Finding the strain along [001] under uniaxial stress that gives BaSrHfTiO6 (Pmmm) a chosen minimum direct gap

At which strain along [001] under uniaxial stress does the minimum direct gap of BaSrHfTiO6 (Pmmm) come to 2.587 eV, within 0.006 eV? This is answered with calculations using AM05+U in VASP 6.6.1. At settings other than -3, -2, -1 and 0 %, no runs could be done.

The first run, at −3 %, gives 2.541 eV. With the first run at the limit of the range and its value too low, only the settings on the far side were left to try. −2 % came next and gave 2.590 eV. This is within the tolerance, so the search ended after two runs.